Target: a volume per atom of 11.43 Å³ for ZrHfN2 (P4/mmm), within 0.02 Å³. The setting varied is biaxial strain in the (001) plane, and each run is carried out with PBEsol in Quantum ESPRESSO 7.5. The permitted settings are fixed at -0.8, 0, +0.8 and +1.6 %, and no other values can be requested.

A first calculation at 0 % returns 11.58 Å³.

At this point the result is too high. It is known that stretching a crystal usually gives it more volume, so the search moves to −0.8 %, obtaining 11.43 Å³.

With this value inside the tolerance, the workflow finishes.